**Shear strain between [1-100] and [0001] and the minimum direct gap of Al4AsP3 (R3m)**

The task for Al4AsP3 (R3m) is to find the shear strain between [1-100] and [0001] that brings its minimum direct gap to 2.59 eV, within 0.02 eV, using HSE03 calculations in VASP. Relaxation of the structures was done separately, with PBE, ahead of these runs. Runs can be done at 0, +2.25, +4.5 and +6.75 % only.

The search starts at 0 %, which gives 2.84 eV. With the starting run at the edge of the range and its value too high, all remaining candidates lie on one side. Result for +4.5 %: 2.60 eV. That is within tolerance, so the search stops here.